In this exercise we look among 11 crystals that contain vanadium for one with a transverse speed of sound of 3.2 km/s, within 0.1 km/s. The transverse speed of sound is calculated for one candidate at a time with SevenNet-l3i5 in SevenNet. Before starting, we gather the mean nearest-neighbour distance of each candidate from earlier calculations in the following table.

| candidate | structure | mean nearest-neighbour distance (Å) |
|---|---|---|
| Ta2VN3 | R32 | 2.19 |
| Hf4V2C3N3 | Pm | 2.15 |
| Ti3VO8 | C2/m | 1.95 |
| VPd3 | Cu3Au type | 2.76 |
| HfVO4 | P-42_1m | 1.96 |
| VRuSi | half-Heusler | 2.46 |
| TiTa2V2C5 | I4/mmm | 2.12 |
| VFe3N | Pm-3m | 2.01 |
| HfVCN | R3m | 2.15 |
| TiVSi4 | F222 | 2.51 |
| NbVSi3C5 | P3m1 | 1.93 |

The choice of candidates is guided by earlier results for crystals that contain vanadium, in which a larger mean nearest-neighbour distance mostly comes with a lower transverse speed of sound. The calculation for HfVCN, our first candidate, yields 3.8 km/s. The result lies above the target. Following the rule of thumb, we pick a crystal whose mean nearest-neighbour distance is larger, namely VRuSi (2.46 Å), and obtain 2.7 km/s. Because the value is below the target, we look for a smaller mean nearest-neighbour distance and take Ta2VN3 (2.19 Å). Its result is 3.2 km/s. The search among the crystals is complete, since this one meets the target of 3.2 km/s.